The problem is to find which of 12 crystals with the antifluorite structure has a formation energy of -0.9204 eV/atom, within 0.0400 eV/atom. The formation energy is calculated with PBE in CP2K 2026.2, for one candidate at a time. Earlier work has established the volume per atom of all candidates. The values are as follows.

```
candidate,volume per atom (Å³)
Al2Pb,27.8
Al2Pd,17.6
Mg2Ge,22.2
In2Sn,32.3
Si2Sn,23.8
Ga2Pt,18.2
Al2Pt,17.5
Ag2Pb,25.9
Ag2Sn,23.9
Mg2Pt,21.1
Ta2Ni,17.5
In2Pt,22.8
```

For crystals with the antifluorite structure, earlier results indicate that the formation energy is mostly higher where the volume per atom is larger. The choice of candidate is guided accordingly. The first candidate is Ag2Sn. Its formation energy comes out as 0.1711 eV/atom. This is too high, so a crystal with a smaller volume per atom is taken next: Al2Pt, with a volume per atom of 17.5 Å³. It gives -0.8974 eV/atom. This meets the requirement, and the search is complete after two runs.